At what pressure does CuAu2Sn (Heusler) reach a volume per atom of 16.49 Å³, to within 0.04 Å³? I run PBEsol calculations in VASP to answer that. Keep in mind that the setup allows 0, 2, 4 and 6 GPa and nothing else.

At 0 GPa, the first run comes out at 17.28 Å³.

At this point the result is too high, and pressure lowers the volume per atom. That points to 4 GPa, and the run there gives 16.75 Å³.

Going by a straight line through the last two points, the target lies at about 6.0 GPa. So I take 6 GPa, the nearest setting, which gives 16.52 Å³.

That is within the tolerance, and the search stops here.